**Finding the strain along [010] under uniaxial stress that gives SnSiO4 (P2) a target density**

Here the goal is a density of 3.995 g/cm³ for SnSiO4 (P2), to within 0.007 g/cm³, by adjusting the strain along [010] under uniaxial stress. I did the calculations with rigid-ion Morse in LAMMPS. My runs are limited to -4.5, -3, -1.5 and 0 %, with nothing in between.

I started at 0 % and got 3.952 g/cm³. So far the value is too low. We know that stretching a crystal usually lowers its density, so the next setting I tried was −3 %. It gave 4.045 g/cm³. A linear estimate from the last two runs gives roughly −1.4 %, so the next run was at −1.5 %, the closest I can do, with 3.998 g/cm³. That meets the target within the tolerance, after three runs.